## Strain along [1-100] under uniaxial stress as a control parameter for the band gap of Ge3N4 (P6_3/m)

For Ge3N4 (P6_3/m), the strain along [1-100] under uniaxial stress is varied until the band gap comes within 0.007 eV of 2.027 eV, with each setting calculated in Quantum ESPRESSO at the PBEsol level. Runs are possible at the following settings only: 0, +0.75, +1.5 and +2.25 %.

Starting at 0 %, the first result is 2.118 eV. The first run was made at the extreme setting of the range, and the value obtained there was too high. Only settings on one side remain, so +0.75 % is run next. It gives 2.075 eV. The last two runs are joined by a straight line, which meets the target at roughly +1.59 %. A run at +1.5 %, the nearest available setting, yields 2.025 eV. This is within the tolerance around the target of 2.027 eV, and the search is ended after three runs.

A complete record of the runs is given in the following table, ordered as they were performed.

| strain (%) | band gap (eV) |
|---|---|
| 0 | 2.118 |
| 0.75 | 2.075 |
| 1.5 | 2.025 |